Calculations at the PET-OMAD-S level with UPET were used to find the pressure for which the lattice parameter b of Al7Pt4Ir (P2/m) equals 4.1267 Å to within 0.0090 Å. The search is limited to the values 0, 4, 8 and 16 GPa, at which calculations can be performed.

At 0 GPa, a value of 4.3035 Å was obtained. The value obtained so far was too high. Since pressure usually shortens the lattice parameters, the search moved to 4 GPa, which gave 4.2496 Å. A linear estimate based on the last two results places the target near 13.1 GPa. The closest available setting is 16 GPa, at which 4.1272 Å was obtained. With this value, the target is reproduced within the tolerance, and the search was terminated.

A complete list of the runs, given in the order of execution, is provided in the table below.

| pressure (GPa) | b (Å) |
|---|---|
| 0 | 4.3035 |
| 4 | 4.2496 |
| 16 | 4.1272 |